Finding the thickness of a film with (100) faces that gives SiO2 (rutile) a chosen ionisation energy

In this part I wanted to find out at which thickness of a film with (100) faces the ionisation energy of SiO2 (rutile) reaches 8.518 eV, within 0.010 eV. To answer this I ran calculations with RPBE in Quantum ESPRESSO. For the geometry of each crystal I used structures relaxed earlier with PBE. My calculations are limited to the settings 4.2, 6.4, 8.5 and 10.6 Å.

I started at 8.5 Å and got 8.567 eV. The first result was too high. To see which direction would bring it down, I also calculated at 10.6 Å and got 8.513 eV. That is close enough to the target of 8.518 eV, and the search ended after two runs.